## Matching a target density within crystals of space group Imm2

We screen 11 crystals of space group Imm2 for a density of 1.925 g/cm³, allowing 0.100 g/cm³, with sequential PBE calculations in VASP. The table below lists the mean atomic mass, which we know in advance for all candidates.

\begin{tabular}{lr}
\hline
candidate & mean atomic mass (u) \\
\hline
Na3LaO3 & 37 \\
Al5Ga & 34 \\
AlGa2N3 & 35 \\
KI & 83 \\
Ga2InAs3 & 80 \\
LiF & 13 \\
NbTe & 110 \\
Al2GaN3 & 28 \\
Nd3Si2I & 103 \\
WCl4F2 & 52 \\
PbF2 & 82 \\
\hline
\end{tabular}

Earlier results for crystals of space group Imm2 show that those with a higher mean atomic mass mostly have a higher density, and this guides the choice of candidates.

For AlGa2N3, the first candidate, the calculation gives 5.066 g/cm³. A lower mean atomic mass should lower the result, so we calculate LiF, with 13 u, and find 1.994 g/cm³. The value matches the target of 1.925 g/cm³ within the tolerance, so this crystal ends the search after two runs.